Finding a target ionisation energy among films that contain titanium

We calculate the ionisation energy of 11 films that contain titanium one after another, with r2SCAN+rVV10 in the unnamed plane-wave code, until one lands within 0.10 eV of 6.32 eV. Earlier calculations give the mean nearest-neighbour distance of each candidate:

```
candidate           crystal structure    film  mean nearest-neighbour distance (Å)
ZrTiO4(100)                      Pmma   5.8 Å                               1.9158
TiO2(110)                    I4_1/amd  12.0 Å                               1.8664
KLaTiO4(100)                   P4/nmm   5.7 Å                               2.0874
Cs2TiBr3Cl3(11-20)                R3m   7.4 Å                               2.6671
MgTiO3(0001)                      R-3  13.9 Å                               1.8895
Ti3Pb2O8(110)                    C2/m  10.6 Å                               1.9380
TiNiGe(110)              half-Heusler   9.9 Å                               2.3716
KLaTi2O6(100)                   I-42m   8.2 Å                               1.9964
TiGeO4(100)                      Cmmm   9.6 Å                               1.8508
ZrTi3O8(010)                     Cmmm  10.0 Å                               1.9089
TiSi(100)                        Pnma   6.5 Å                               2.4327
```

Earlier results on films that contain titanium guide the selection. Where the mean nearest-neighbour distance is larger, the ionisation energy is mostly lower. The search begins with TiSi(100), whose ionisation energy is 3.02 eV. That is too low, so the next candidate has a smaller mean nearest-neighbour distance: TiGeO4(100), at 1.8508 Å. It gives 7.81 eV. By a straight line through the last two results, the target lies near a mean nearest-neighbour distance of 2.0318 Å. Closest among those left is KLaTi2O6(100) with 1.9964 Å, and it gives 6.44 eV. That is too high, so the next candidate has a larger mean nearest-neighbour distance: KLaTiO4(100), at 2.0874 Å. It gives 4.46 eV. After four runs, no candidate remains in the expected range. Judging by the results and the rule behind the search, the wanted crystal should have a mean nearest-neighbour distance between 1.9964 Å and 2.0874 Å. No untried crystal lies there. The closest result comes from KLaTi2O6(100), with 6.44 eV.